Calculations with PET-MAD-S 1.6 in UPET 0.3.1 are used to find the biaxial strain in the (0001) plane at which MgO (R-3m) has a mean nearest-neighbour distance of 2.1062 Å, within 0.0009 Å. The available settings are limited to 0, +0.5, +1 and +1.5 %.

The initial calculation is performed at 0 % and yields 2.1008 Å. The value obtained so far is too low. Since stretching a crystal usually moves its atoms apart, +1 % was run next, and 2.1127 Å was obtained.

From a straight line through the two most recent results, the target is expected near +0.45 %. At +0.5 %, the closest available setting, 2.1068 Å is obtained. The target of 2.1062 Å is thereby met within the tolerance. No further runs are needed.

All runs are reported below in the sequence in which they were performed.

```json
[
  {"strain (%)": 0, "mean nearest-neighbour distance (Å)": 2.1008},
  {"strain (%)": 1, "mean nearest-neighbour distance (Å)": 2.1127},
  {"strain (%)": 0.5, "mean nearest-neighbour distance (Å)": 2.1068}
]
```